Finding the uniaxial strain along x at which ZnGeP2 (chalcopyrite) reaches a chosen volume per atom

This part asks at which uniaxial strain along x the volume per atom of ZnGeP2 (chalcopyrite) comes to 20.80 Å³, with a tolerance of 0.03 Å³. To answer this, calculations were run with PBE in the unnamed plane-wave code. Calculations can only be carried out at the following settings: 0, +1.5, +2.25 and +3 %.

The value at 0 %, the first setting tried, is 20.50 Å³. The current result is too low. From physics it is known that stretching a crystal usually gives it more volume. Following this, the next run used +2.25 % and gave 20.96 Å³. A linear estimate from the last two runs gives about +1.47 %. The next run is therefore made at +1.5 %, the nearest available setting, and gives 20.81 Å³. This meets the target of 20.80 Å³ within the tolerance, and the search ends.

To make the steps easier to follow, every run described above is listed in the table below in the order it was made.

```
strain (%)  volume per atom (Å³)
0                          20.50
2.25                       20.96
1.5                        20.81
```